# Worked solution: matching the volume per atom of Mg5Zn2O7 (R-3m) by choice of strain along [11-20] under uniaxial stress

Here I determine the strain along [11-20] under uniaxial stress at which Mg5Zn2O7 (R-3m) reaches a volume per atom of 9.605 Å³, within 0.010 Å³, by calculation with rigid-ion Morse in LAMMPS 22 Jul 2025. Only the following settings can be computed: 0, +1.5, +3 and +4.5 %.

Starting at 0 %, I get 9.389 Å³. The result is too low. I know that stretching a crystal usually gives it more volume, so the next setting is +3 %. It gives 9.535 Å³. A straight line through the last two runs reaches the target at about +4.4 %. The nearest available setting is +4.5 %, which gives 9.610 Å³. That is close enough to the target of 9.605 Å³, and I stop.